Question: which of 8 crystals that contain selenium reaches a bulk modulus of 50 GPa, within 1 GPa? Candidates are taken one by one and calculated with SevenNet-l3i5+D3(BJ) in SevenNet 0.13.0.

Earlier calculations give the following values of formation energy for the candidates.

| candidate | structure | formation energy (eV/atom) |
|---|---|---|
| HgCdSe2 | P6_3mc | -0.357 |
| Ba2HfTiSe6 | Fm-3m | -1.534 |
| ZrHfSn2Se2S6 | P3m1 | -1.014 |
| Sr4SeS3 | Pm-3m | -2.252 |
| Al2Cd2Se5 | P-3m1 | -0.649 |
| Se3Cl2 | P2_1/c | -0.231 |
| Ge3SnSe4S4 | P1 | -0.317 |
| BiSb3Te2Se4 | Pm | -0.239 |

For crystals that contain selenium, earlier results suggest that formation energy and bulk modulus move in opposite directions: a higher formation energy usually means a lower bulk modulus. This is how the candidates are chosen. The first candidate is BiSb3Te2Se4, with a bulk modulus of 37 GPa. Below the target. Next is Al2Cd2Se5, with a formation energy of -0.649 eV/atom, which is lower. The calculation gives 40 GPa. The linear estimate from the last two results is a formation energy of about -2.016 eV/atom. The closest remaining candidate is Sr4SeS3 (-2.252 eV/atom). It gives 50 GPa. So this crystal meets the target 50 GPa, and no further candidates need to be checked.